# Selecting from films with (101) faces by electron affinity

Runs with LDA in VASP are used to find a crystal with an electron affinity of 3.304 eV, within 0.090 eV. There are 8 films with (101) faces to choose from, and they are calculated one at a time.

The table shows the mean nearest-neighbour distance for each candidate. These values were obtained in earlier calculations.

```
candidate,crystal structure,film,mean nearest-neighbour distance (Å)
YClO(101),P4/nmm,6.6 Å,2.319
Ge3S2O4(101),–,"7 Å, S at the surface",1.938
Ge3Se2O4(101),–,"7 Å, Se at the surface",1.967
Mg4SiGe(101),P4/mmm,7.2 Å,2.679
InTlSe2(101),I4/mcm,7.6 Å,2.672
SiO2(101),P4_12_12,8.0 Å,1.625
Bi2SeO2(101),I4/mmm,7.3 Å,2.304
GeO2(101),rutile,9.6 Å,1.831
```

Within films with (101) faces, the electron affinity is mostly smaller where the mean nearest-neighbour distance is larger. This rule from earlier results directs the search.

1. The first run is for YClO(101). It gives 2.404 eV.
2. This result is too low. A crystal with a smaller mean nearest-neighbour distance is therefore next. This is Ge3Se2O4(101), with a mean nearest-neighbour distance of 1.967 Å. It gives 4.836 eV.
3. A straight line through the last two results puts the target at a mean nearest-neighbour distance of about 2.189 Å. Among the remaining candidates, Bi2SeO2(101) comes nearest, at 2.304 Å. It gives 3.253 eV.

This value is close enough to the target. No further crystal is checked.